Looking for the pressure that puts the volume per atom of AlNi (CsCl type) at 11.252 Å³ to within 0.020 Å³, using LDA calculations in CP2K. The available settings are limited to 0, 2, 4 and 8 GPa, and the answer must be sought among these.

Starting point 4 GPa, result 11.026 Å³. 0 GPa is the next setting to try, since the current value is too low and pressure lowers the volume per atom. It comes out at 11.251 Å³. Close enough to 11.252 Å³, so we're done.